For Al3Ga2Sb3As2 (Cm), we vary the share of Sb replaced by P and calculate the lattice parameter c with PET-OMAD-S in UPET until it meets 5.74 Å, within 0.02 Å. The available runs cover 0, 33.3, 66.7 and 100 % and no other settings.

The search begins at 66.7 %, with a result of 5.68 Å.

The value lies below the target. A single run gives no direction, so we try 33.3 % next and obtain 5.79 Å. The search ends without a match. 33.3 % and 66.7 % are adjacent settings whose results enclose the target of 5.74 Å, but neither lies within the tolerance. The best result comes from 33.3 %, which gives 5.79 Å. Interpolating linearly, the target corresponds to about 48 %.